### Selecting one of the films with (0001) faces that contain titanium by its density of states near the Fermi level

Which of 9 films with (0001) faces that contain titanium has a density of states near the Fermi level of 1.561 states/eV per atom, within 0.040 states/eV per atom? The density of states near the Fermi level is calculated for one candidate at a time with PBEsol in VASP.

Earlier calculations give the mean nearest-neighbour distance for each candidate. They are listed below.

| candidate | crystal structure | film | mean nearest-neighbour distance (Å) |
|---|---|---|---|
| TiAl2Ni2(0001) | – | 10 Å, Ti at the surface | 2.4039 |
| Ti3Ta2(0001) | – | 12 Å, Ta at the surface | 2.8434 |
| Ti3Nb2(0001) | – | 12 Å, Nb at the surface | 2.8662 |
| ZrHfTi6(0001) | – | 9 Å, Zr at the surface | 2.7505 |
| Ti3Pb(0001) | P6_3/mmc | 7.1 Å | 2.8480 |
| Ti(0001) | P6/mmm | 10.3 Å | 2.6702 |
| Ti3In(0001) | P6_3/mmc | 4.7 Å | 2.6947 |
| Ti11Nb2(0001) | – | 12 Å, Nb at the surface | 2.6181 |
| HfTi6In(0001) | – | 9 Å, In at the surface | 2.7648 |

Among films with (0001) faces that contain titanium, those with a larger mean nearest-neighbour distance mostly have a higher density of states near the Fermi level. Earlier results show this. The search uses it. Ti(0001) goes first and gives 1.339 states/eV per atom. The result is below the target, so a crystal with a larger mean nearest-neighbour distance comes next. This is ZrHfTi6(0001), with 2.7505 Å. Its result is 1.578 states/eV per atom. This crystal is the one sought. No further candidates need checking.